Problem: at which pressure does the density of Cu3Pt (Cu3Au type) reach 13.43 g/cm³, within 0.02 g/cm³? Calculations with PBEsol in Quantum ESPRESSO answer this. Runs can be done only at 0, 2.5, 5 and 7.5 GPa.

Starting at 0 GPa, the result is 13.02 g/cm³.

Next step: 2.5 GPa, chosen because the value is too low and pressure raises the density. This run gives 13.16 g/cm³.

The straight line through the last two points meets the target near 7.3 GPa. Next, then, is 7.5 GPa, with 13.44 g/cm³.

The search therefore ends here, after three runs, with a result close enough to 13.43 g/cm³.